Search over pressure for the density of TaNbN2 (P3m1)

Calculations with PET-OMat-S in UPET were used to find the pressure at which the density of TaNbN2 (P3m1) came to 9.59 g/cm³, to within 0.04 g/cm³. Runs were available for 0, 5, 10 and 20 GPa, and only for these.

The run at 0 GPa came first and yielded 9.38 g/cm³.

The value so far was too low. Because pressure raises the density, the next run used 5 GPa, which gave 9.60 g/cm³. This was within the tolerance, and the search ended after two runs.